### InNi2SbO6 (R3): the biaxial strain in the (0001) plane for a given mean nearest-neighbour distance

This search looks for the biaxial strain in the (0001) plane that gives InNi2SbO6 (R3) a mean nearest-neighbour distance of 2.0283 Å ± 0.0020 Å. The runs are made with PBEsol in VASP. Runs are possible only at 0, +1, +2 and +3 %.

At +3 %, the first calculation gives 2.0487 Å. So far the value is too high. It is known that stretching a crystal usually moves its atoms apart. This points to +1 % as the next setting. The result is 2.0279 Å. The result is close enough to the target. No further runs are needed. For exactly 2.0283 Å, interpolation between the runs gives about +1.04 %.